# Data on ScAl2GaN4 (P3m1): band gap versus biaxial strain in the (0001) plane

The search described below seeks the biaxial strain in the (0001) plane at which ScAl2GaN4 (P3m1) has a band gap of 2.930 eV, within 0.010 eV, with every run done with PBEsol in Quantum ESPRESSO. Runs are available at -1.5, -0.75, 0, +0.75 and +1.5 % and at no other settings, which means the setting in question can only be one of these.

Starting at +1.5 %, the calculation gives 3.058 eV. The first run sat at one end of the available settings, and its value came out too high. That left settings on one side only, so the search moved to +0.75 %, which gave 3.012 eV.

Drawing a straight line through the two most recent points puts the target at roughly -0.59 %, and the run at -0.75 %, the nearest available setting, yields 2.848 eV. A linear estimate from the last two results places the target near 0.00 %. The closest setting available is 0 %, where the value is 2.932 eV. Since the value is within the tolerance, the search ends at this run, having used four runs in total.